## Targeting a prescribed density of Ga3InSe3S (P3m1) via the biaxial strain in the (0001) plane

At which biaxial strain in the (0001) plane does Ga3InSe3S (P3m1) attain a density of 5.24 g/cm³ (tolerance 0.01 g/cm³)? This is addressed with LDA calculations performed in SIESTA. Calculations are available only at the following settings: -1.6, -0.8, 0, +0.8 and +1.6 %.

The first run, at +1.6 %, gives 5.04 g/cm³. The current value is too low. Since stretching a crystal usually lowers its density, the next run uses 0 % and gives 5.14 g/cm³.

From a straight line through the last two runs, the target lies at about −1.60 %. The run at −1.6 %, the closest available setting, gives 5.24 g/cm³. With this result inside the tolerance, the search concludes after three runs.

The following table gives each run described above, in the order in which it was made.

| strain (%) | density (g/cm³) |
|---|---|
| 1.6 | 5.04 |
| 0 | 5.14 |
| −1.6 | 5.24 |